Target: a volume per atom of 11.548 Å³ for MgZn5O6 (R3), within 0.020 Å³. The pressure is varied in rigid-ion Morse runs with LAMMPS. Calculations can be done at 0, 2, 4 and 6 GPa and at no other settings.

At 0 GPa, the first run gives 11.700 Å³. Because pressure lowers the volume per atom, a value that is too high points to 2 GPa as the next setting. It gives 11.543 Å³. That is close enough to the target of 11.548 Å³, and the search stops after two runs. Interpolation between the runs puts exactly 11.548 Å³ at about 1.94 GPa.